### Picking a crystal by its band gap: a look at crystals that contain lithium

Which of 15 crystals that contain lithium has a band gap of 3.004 eV, within 0.200 eV? To find out, we calculate the band gap with PBEsol in GPAW 26.7.0 with local orbitals, one candidate at a time.

The mean atomic mass of every candidate is already known:

| candidate | structure | mean atomic mass (u) |
|---|---|---|
| LiGa2CuS4 | I-4 | 42 |
| LiSbS3 | R3c | 45 |
| Li6CS | P-6m2 | 11 |
| LiGa2CuS4 | Aem2 | 42 |
| Li4AsP3Se8 | Cm | 52 |
| LiSbTe2 | P-42_1m | 96 |
| LiGa2CuS4 | I-42m | 42 |
| CaLi6Cl8 | Fm-3m | 24 |
| LiFeSe2 | P6_3mc | 55 |
| LiFeSe2 | I4_1/amd | 55 |
| LiGaS2 | Pna2_1 | 35 |
| LiAsSe2 | Cc | 60 |
| LiBiSe2 | P4mm | 93 |
| Li6CdCl8 | Fm-3m | 29 |
| Li2NbBiSe6 | P4/m | 79 |

Past results for crystals that contain lithium point the way, since a higher mean atomic mass in these crystals has mostly come with a smaller band gap. Li2NbBiSe6 goes first, and its band gap comes out at 0.000 eV. Since the value falls short, we look for a lower mean atomic mass and choose LiGa2CuS4 (I-4), with 42 u. Its result is 1.603 eV. That falls short of the target, which points to a lower mean atomic mass. The choice is Li6CdCl8, with a mean atomic mass of 29 u, and it comes out at 4.279 eV. The last two results, joined by a straight line, reach the target at a mean atomic mass of about 35 u. Among the remaining crystals, LiGaS2 is nearest with 35 u, giving 2.937 eV. With this result, the search is over: this is the crystal we wanted, found after four runs.